# Adjusting the pressure to set the volume per atom of TiSiO4 (P2/c)

We sought the pressure at which TiSiO4 (P2/c) had a volume per atom of 9.9 Å³, within 0.1 Å³, and answered the question with PBEsol in Quantum ESPRESSO. No settings other than 0, 4, 8 and 16 GPa could be used for the runs.

A first run was made at 16 GPa. It gave 9.2 Å³. So far the result had been too low. It is known that pressure lowers the volume per atom. The search therefore moved to 4 GPa, and this gave 9.7 Å³. The last two runs, joined by a straight line, pointed to about −0.8 GPa. The next run was therefore made at 0 GPa, the nearest setting available, and gave 9.9 Å³. With this value inside the tolerance, the search was complete after three runs.

The complete record of runs, in the order in which they were made, is given in the following table.

| pressure (GPa) | volume per atom (Å³) |
|---|---|
| 16 | 9.2 |
| 4 | 9.7 |
| 0 | 9.9 |